### Screening crystals that contain lithium for a given maximum zone-centre phonon frequency without LO shift

The search covers 10 crystals that contain lithium, with the goal of a maximum zone-centre phonon frequency without LO shift of 266 cm⁻¹ to within 20 cm⁻¹. Candidates are calculated one by one with PBE as implemented in VASP 6.6.1. The table below lists the mean nearest-neighbour distance of each candidate, taken from earlier calculations.

```
candidate,mean nearest-neighbour distance (Å)
LiAuTe (Fddd),2.695
LiAu (CsCl type),2.701
Li2ZnAl (Heusler),2.692
LiNO3 (R3m),1.402
Li3N (P6/mmm),2.016
Cs2LiYCl6 (Fm-3m),2.869
Li6AgBiO6 (R-3m),2.026
LiBTe2 (R3m),2.341
Li2CS3 (P6_3/mcm),2.031
Li2O (Pn-3m),1.807
```

Among crystals that contain lithium, a larger mean nearest-neighbour distance has mostly gone with a lower maximum zone-centre phonon frequency without LO shift in earlier results, and the search makes use of this. The calculation for LiNO3, the first candidate, gives 1364 cm⁻¹. The value exceeds the target. The next choice is Cs2LiYCl6, which has a larger mean nearest-neighbour distance of 2.869 Å, and the calculation gives 267 cm⁻¹. That result is within the tolerance, so this is the crystal that was sought.